This entry searches for the biaxial strain in the (0001) plane at which the density of states near the Fermi level of HfMoN2 (P-6m2) is 0.654 states/eV per atom, allowing 0.005 states/eV per atom. PBE calculations in GPAW 26.7.0 supply the values. For reference, the settings that can be run are -2, -1, 0, +1 and +2 %. Values in between cannot be computed directly.

The first run, at −2 %, gives 0.551 states/eV per atom. Only one direction is open now. The first run used the setting at the edge of the range and fell short, so the next run uses 0 %. Its result is 0.634 states/eV per atom. That moved toward the target without reaching it. Going further, to +2 %, gives 0.664 states/eV per atom. From the last two runs, a linear estimate gives +1.3 %. The closest setting available is +1 %, and it gives 0.651 states/eV per atom. That is close enough to the target of 0.654 states/eV per atom, and the search stops after four runs.

The table below lists all runs described above, in the order in which they were made.

```
strain (%)	DOS within 0.2 eV of the Fermi level (states/eV per atom)
-2	0.551
0	0.634
2	0.664
1	0.651
```